What pressure gives CaTe (rock salt) a mean nearest-neighbour distance of 3.15 Å, within 0.01 Å? PBEsol calculations in VASP 6.6.1 provide the answer. Calculations are available only at 0, 2, 4, 6 and 8 GPa.

Starting at 6 GPa, the value is 3.03 Å.

The value so far is too low. Since pressure usually brings the atoms closer together, the next setting is 4 GPa, which gives 3.06 Å.

A linear estimate from the last two runs puts the target near -2.0 GPa. The closest available setting is 0 GPa, which gives 3.15 Å.

This is within the tolerance, so the search ends after three runs.